Looking through crystals of space group P6_3/mmc for the target Debye temperature

Task: among 14 crystals of space group P6_3/mmc, locate one whose Debye temperature lies within 8.00 K of 481.97 K. Each candidate gets its own HSE06 calculation in the unnamed code. Earlier calculations supply the volume per atom of the candidates. They appear in the following table.

```json
[
  {"candidate": "YTaN2", "volume per atom (Å³)": 11.9},
  {"candidate": "Ta2Al3Pt", "volume per atom (Å³)": 15.4},
  {"candidate": "Ta2Al3Rh", "volume per atom (Å³)": 15.2},
  {"candidate": "Nb2Al3Ni", "volume per atom (Å³)": 14.7},
  {"candidate": "Al3Co", "volume per atom (Å³)": 13.6},
  {"candidate": "LuTaN2", "volume per atom (Å³)": 11.5},
  {"candidate": "Ta2Al3Ir", "volume per atom (Å³)": 15.2},
  {"candidate": "Al3Rh", "volume per atom (Å³)": 15.1},
  {"candidate": "Ti2In", "volume per atom (Å³)": 18.3},
  {"candidate": "MgWN2", "volume per atom (Å³)": 9.6},
  {"candidate": "ZnWN2", "volume per atom (Å³)": 9.8},
  {"candidate": "Ta2Al3Ni", "volume per atom (Å³)": 14.6},
  {"candidate": "CdWN2", "volume per atom (Å³)": 11.1},
  {"candidate": "SrIrAs", "volume per atom (Å³)": 23.2}
]
```

The choice follows a trend from earlier results: in crystals of space group P6_3/mmc, the volume per atom and Debye temperature mostly move in opposite directions, so a larger volume per atom points to a lower Debye temperature.

We begin the search at YTaN2, which yields 608.64 K. Above target, so a larger volume per atom is next: Ta2Al3Rh (15.2 Å³) gives 455.18 K. We fit a straight line to the last two results and find a volume per atom of about 14.6 Å³. Among the rest, Ta2Al3Ni (14.6 Å³) is nearest. It gives 497.95 K. That is too high, so we move to a crystal with a larger volume per atom: Al3Rh, at 15.1 Å³. It gives 482.65 K. That settles it. This crystal is the one sought, found after four runs.